Problem: which of the 8 crystals of space group Cm that contain sulfur has an effective hole mass of 0.544 mₑ, to within 0.020 mₑ? The effective hole mass is calculated with PBE+D3(BJ) in VASP, one candidate at a time.

The following table lists the minimum direct gap for each candidate, taken from earlier calculations.

```
candidate   minimum direct gap (eV)
BeSnS2                         2.17
In8Se7S                        0.33
Ga2In4Se5S                     0.47
Hf2TiSnS8                      0.60
PtSn2SeS5                      1.15
Ga5InSe4S2                     0.88
NbReSe2S2                      1.25
Mo4Te3S5                       0.92
```

Earlier results for crystals of space group Cm that contain sulfur show that those with a larger minimum direct gap mostly have a larger effective hole mass. This guides the choice.

The first candidate is Mo4Te3S5. Its effective hole mass comes out at 1.116 mₑ. The value is too high. Moving to a smaller minimum direct gap, In8Se7S (0.33 eV) gives 0.117 mₑ. The linear estimate for the minimum direct gap is about 0.58 eV. The nearest candidate left is Hf2TiSnS8 (0.60 eV), giving 0.649 mₑ. A linear estimate from the last two results gives a minimum direct gap of roughly 0.55 eV. The closest remaining candidate is Ga2In4Se5S, at 0.47 eV, which gives 0.159 mₑ. Conclusion: the search, which took four runs, did not turn up a suitable crystal. By the guiding rule and the values obtained, the minimum direct gap ought to lie between 0.47 eV and 0.60 eV. No untried candidate is in that range. The result nearest to it came from Hf2TiSnS8, at 0.649 mₑ.